The aim is to find the biaxial strain in the (10-10) plane at which the mean nearest-neighbour distance of AlInSbP (P3m1) reaches 2.6052 Å, within 0.0010 Å. Calculations with PW91 in SIESTA answer this. Only the settings -1, 0, +1 and +2 % were available for the runs.

At 0 %, the calculation yields 2.5998 Å.

The result so far is too low. It is known that stretching a crystal usually moves its atoms apart. The next run therefore uses +1 %. It gives 2.6056 Å.

The result falls within the tolerance. In total, the search took two runs.

By interpolation, the setting for exactly 2.6052 Å is about +0.93 %.